The task is to identify which of 11 single layers has an ionisation energy within 0.10 eV of 6.30 eV, calculating the ionisation energy with r2SCAN+D3(BJ)-ATM in the unnamed code for one candidate at a time. Values of band gap from earlier calculations are available for all candidates and are shown in the following table.

| candidate | band gap (eV) |
|---|---|
| CaCdBr4 | 4.0 |
| NbReMoS6 | 1.2 |
| InSe | 2.0 |
| ZrHfSn2S8 | 1.7 |
| GaS | 2.8 |
| WS2 | 2.0 |
| CdMoTeO6 | 3.6 |
| ZrS3 | 1.5 |
| WMoSe4 | 1.6 |
| AlHO2 | 5.1 |
| LuYCl6 | 5.6 |

The search draws on a trend seen earlier for single layers: a larger band gap mostly comes with a higher ionisation energy.

For NbReMoS6, the first candidate, the ionisation energy comes out at 5.82 eV.

Too low. Next is InSe, whose band gap is larger at 2.0 eV. Result: 6.23 eV.

The search therefore ends: this is the crystal sought.